HfGeO4 (Pmn2_1): biaxial strain in the (001) plane needed for a given strain normal to the plane

The biaxial strain in the (001) plane is sought at which the strain normal to the plane of HfGeO4 (Pmn2_1) comes to 1.23 %, to within 0.20 %. Runs use PBEsol with VASP. The entries for this crystal cover -1.6, -0.8, +0.8 and +1.6 % and no other settings.

The search begins at +1.6 % with a result of -2.45 %. The last result is too low. As a crystal that is stretched in a plane usually gets thinner across it, the next candidate is -0.8 %, whose run gives 1.22 %. With this run the target of 1.23 % is reached within the tolerance, after two runs in all.